Finding the thickness of a film with (100) faces that gave HfO2 (Pca2_1) a set electron affinity

Goal: an electron affinity of 2.88 eV (within 0.01 eV) for HfO2 (Pca2_1), to be reached by adjusting the thickness of a film with (100) faces. All runs used PBE in VASP. Runs were possible only at 5.3, 7.9, 10.6 and 13.2 Å.

First run at 10.6 Å: 2.91 eV. Too high. With only one point the direction was not known, so a second run followed at 5.3 Å, giving 3.15 eV. The last step went the wrong way, so the next run was at 13.2 Å, on the other side. It gave 2.88 eV. The result lay within the tolerance, so the search stopped there.